Determination of the pressure at which Fe3Co2Cu7 (P-4m2) attains a prescribed volume per atom

The task is to find the pressure at which the volume per atom of Fe3Co2Cu7 (P-4m2) reaches 10.977 Å³, within 0.050 Å³. This is answered by calculations with MACE-MPA-0 in MACE 0.3.16. Runs are possible at 0, 4, 8 and 16 GPa, and at no intermediate or other setting.

The first run, at 0 GPa, gives 11.939 Å³.

The current value is too high. It is known that pressure lowers the volume per atom, so the search continues with 4 GPa, which yields 11.637 Å³.

A linear estimate from the last two results places the target at about 12.7 GPa. The closest setting available, 16 GPa, gives 10.944 Å³.

The target is thus met within the tolerance, and the search concludes after three runs.